Finding the pressure at which Sr6TeCN2 (P4/mmm) reaches a given density

We searched for the pressure that brings the density of Sr6TeCN2 (P4/mmm) to 4.67 g/cm³ within 0.02 g/cm³, using PBEsol in VASP. Runs are available only at 0, 1.5, 3 and 6 GPa.

The first run, at 3 GPa, gives 4.81 g/cm³.

The value so far is too high. Since pressure raises the density, the next setting is 0 GPa, which gives 4.55 g/cm³.

A linear estimate from the last two runs puts the target at about 1.4 GPa, so we run the closest setting, 1.5 GPa, and get 4.68 g/cm³.

The target, 4.67 g/cm³, is met within tolerance, and the search ends.